## Finding a match for a specified formation energy among crystals that contain scandium

We searched among 11 crystals that contain scandium for one with a formation energy of −1.253 eV/atom, within 0.090 eV/atom, calculating the formation energy with TPSS in VASP 6.6.1 for one candidate at a time. The following table gives, for each candidate, the mean nearest-neighbour distance known from earlier calculations.

```
candidate	mean nearest-neighbour distance (Å)
ScGaO3 (R32)	2.01
Y2ScInN4 (Pmmm)	2.35
ScPS4 (I-4)	2.13
YScTa2O8 (P2)	1.98
ScInN2 (Pmc2_1)	2.13
Sc6O (P-31m)	2.24
ScAlO3 (R3m)	1.88
Sc2ZrPbO6 (R32)	2.07
Sc2AlGaN4 (R3m)	2.15
Sc3InO6 (Cm)	2.06
ScInN2 (R-3m)	2.28
```

Among crystals that contain scandium, earlier results indicate that a larger mean nearest-neighbour distance is mostly accompanied by a higher formation energy. This relation was used to select the next candidate.

The first candidate, ScGaO3, gives a formation energy of −2.716 eV/atom. This is below the target, so we turned to a crystal with a larger mean nearest-neighbour distance, namely Sc2AlGaN4 (2.15 Å), which gives −1.311 eV/atom. The crystal thus meets the target of −1.253 eV/atom within the tolerance and is the one the search was aimed at.